This search looked for the strain along [001] under uniaxial stress that brought the minimum direct gap of SiGe5N8 (Pm) to 2.377 eV, with a tolerance of 0.006 eV, using PBEsol in the unnamed plane-wave code. The workflow allowed runs at -0.75, 0, +0.75 and +1.5 % and at no other settings.

Starting at 0 %, the calculated value was 2.470 eV. Being too high, the first result alone did not indicate which way to move. A second run at −0.75 % gave 2.504 eV. The last two runs, joined by a straight line, pointed to about +2.05 %. At +1.5 %, the closest available setting, the result was 2.380 eV. This was within the tolerance of the target, and the search ended after three runs.